### Band gap across crystals of space group P3m1: a screening study

The question is which of 10 crystals of space group P3m1 has a band gap of 1.189 eV, within 0.060 eV. The band gap is calculated for one candidate at a time with MS2 in GPAW 26.7.0. Before these calculations, all structures were relaxed with r2SCAN.

Known in advance, the mean atomic mass of the candidates is shown below.

```
candidate   mean atomic mass (u)
Al4SbAs3                      57
TiSi3O8                       22
Hf3Nb3C4                      86
AlGa4InAs6                    73
Ti3Mo3C2N4                    43
Ge3Sn                         84
Zr3Mo3C2N4                    53
TiSiC2                        25
AlGa4InP6                     51
AlGa4InN6                     42
```

In earlier results for crystals of space group P3m1, the band gap is mostly smaller where the mean atomic mass is higher. This is used to choose the next candidate.

First in line is Zr3Mo3C2N4, whose band gap is 0.000 eV. This is too low, so a crystal with a lower mean atomic mass is next: AlGa4InN6, with 42 u. It gives 0.949 eV. The value lies below the target, so the search turns to a lower mean atomic mass and takes TiSiC2, at 25 u. This gives 1.227 eV. Its value matches the target of 1.189 eV within the tolerance, so the search ends here.